## Search over strain along [001] under uniaxial stress for a target volume per atom in Mo (bcc)

The task for Mo (bcc) is to find the strain along [001] under uniaxial stress that brings its volume per atom to 15.81 Å³, within 0.02 Å³, using r2SCAN calculations in GPAW. Runs can be done at -2.4, -1.2, 0, +1.2 and +2.4 % only.

A first run is made at 0 % and gives 15.67 Å³. Current result is too low, and stretching a crystal usually gives it more volume. That points to +2.4 %, which comes out at 15.87 Å³. The target should fall at about +1.7 %, going by a straight line through the last two runs. +1.2 % is the nearest available choice and gives 15.77 Å³. No setting meets the tolerance. +1.2 % and +2.4 % are neighbours and bracket 15.81 Å³, yet both miss. The nearer one is +1.2 %, with 15.77 Å³. Linear interpolation puts the target at roughly +1.7 %.